### The pressure required for a set density in Bi3Sb4Br3 (C2/m)

The task is to determine the pressure that brings the density of Bi3Sb4Br3 (C2/m) to 6.865 g/cm³, allowing a deviation of 0.050 g/cm³. Each run is a PBE calculation in the unnamed code. Consider only 0, 1, 2 and 4 GPa, since runs at any other setting are not possible here.

A first calculation at 0 GPa gives 6.415 g/cm³.

The value so far is too low. Since pressure raises the density, the next setting is 1 GPa. It gives 6.869 g/cm³.

The tolerance is satisfied, and the search is complete.